I had 11 crystals of space group P4/mmm that contain oxygen and wanted one with a density of 3.8 g/cm³, give or take 0.1 g/cm³. Using MACE-MPA-0 in MACE, I calculated the density for one candidate after another.

For every candidate, the mean atomic mass is already known:

| candidate | mean atomic mass (u) |
|---|---|
| Ba2HfTiO6 | 59.7 |
| SrCaHf2O6 | 58.1 |
| RbKSb2O6 | 46.4 |
| BaSr2Zr3O9 | 48.7 |
| Ba2NbAlO6 | 49.1 |
| Ba2NbGaO6 | 53.3 |
| GdBi2BrO4 | 89.9 |
| ZnCdCu2O4 | 46.1 |
| Ba2HfTaO6 | 73.0 |
| Ba2NbInO6 | 57.8 |
| Mg14MnCuO16 | 22.3 |

Among crystals of space group P4/mmm that contain oxygen, earlier results suggest that a higher mean atomic mass mostly goes with a higher density. That gave me a way to choose. The search opens with ZnCdCu2O4, whose density turns out to be 7.1 g/cm³. The value is too high, so the next candidate has a lower mean atomic mass: Mg14MnCuO16, at 22.3 u, giving 3.8 g/cm³. This crystal fits the target of 3.8 g/cm³, and I stopped there after two runs.